Here we're looking for the biaxial strain in the (001) plane that gives W4Se5S3 (Pm) a band gap of 0.920 eV, within 0.006 eV. The calculations are done with rev-vdW-DF2 in VASP. We can only run it at -1.6, -0.8, 0, +0.8 and +1.6 %, so those are the settings to pick from.

Our first run is at 0 %, and it comes out at 0.894 eV. We're under the target. To see which way things go, we try +0.8 %, and that gives 0.874 eV. From a straight line through the last two runs, the target should be around −1.04 %. We run at −0.8 %, the nearest available setting, and get 0.917 eV. So we're within the tolerance, and that ends the search.